We want the share of As replaced by Sb at which CdSiAs2 (I-42d) has a density of 4.914 g/cm³, give or take 0.020 g/cm³. The runs below use SevenNet-l3i5 in SevenNet 0.13.0. You can't pick an arbitrary value here. Runs are possible only at 0, 25, 50, 75 and 100 %.

Starting at 100 %, the run gives 5.082 g/cm³. Too high on the first try, and that try was already at one end of the range. So the remaining candidates all lie on one side, and the next run uses 75 %, giving 5.053 g/cm³. Right direction, not far enough yet. The run at 50 % gives 5.005 g/cm³. Drawing a straight line through the last two points puts the target near 3 %. The closest setting I can use is 0 %, and it gives 4.851 g/cm³. Fitting a straight line to the last two runs suggests 20 %. The closest setting on offer is 25 %, and the result is 4.948 g/cm³. Neither 0 % nor 25 % is within the tolerance, although the target of 4.914 g/cm³ sits between their results and no setting lies between them. The closest result belongs to 25 %: 4.948 g/cm³. A linear estimate places the target at about 16 %.